Finding the pressure that gives HfSeS (C2/m) a target lattice parameter a

The task is to find the pressure that gives HfSeS (C2/m) a lattice parameter a of 13.147 Å, to within 0.040 Å. The runs use rev-vdW-DF2 in CP2K. Calculations are available only at the following settings: 0, 1.5, 3, 4.5 and 6 GPa.

At 6 GPa, the result is 12.863 Å. The value so far is too low. Since pressure usually shortens the lattice parameters, the next run moves to 4.5 GPa, which gives 12.986 Å.

From the last two runs, a linear estimate gives about 2.5 GPa. The closest available setting, 3 GPa, yields 13.134 Å. This lies within the tolerance of the target, so the search ends after three runs.